## Matching a wanted formation energy within a set of crystals that contain lithium

Among 10 crystals that contain lithium, we look for one with a formation energy of −0.3844 eV/atom, to within 0.0800 eV/atom. Each candidate is calculated in turn with PBEsol, using VASP.

For each candidate the volume per atom is known from earlier calculations, and the values are as follows.

```
candidate              volume per atom (Å³)
LiGaPb2O6 (P-31m)                     11.84
LiHfGe (I4/mmm)                       16.84
Li2AlCuAs2 (R3m)                      16.58
Li4SiO4 (P-1)                          9.15
Li2FeO4 (Cmcm)                        10.50
CsLiNb2O6 (R32)                       12.99
LiBi (P4/mmm)                         22.98
Li2InPt (F-43m)                       15.55
Li4Ti2SiPbO10 (P-4m2)                 11.20
NaLiNb2O6 (R32)                       11.23
```

Earlier results for crystals that contain lithium show that those with a larger volume per atom mostly have a higher formation energy, and this guides the choice.

The search begins with NaLiNb2O6, whose formation energy turns out to be −2.6101 eV/atom.

The result falls short of the target. Next comes LiBi, with a larger volume per atom of 22.98 Å³, and it gives −0.4024 eV/atom.

The search is complete after two runs, since this crystal meets the requirement.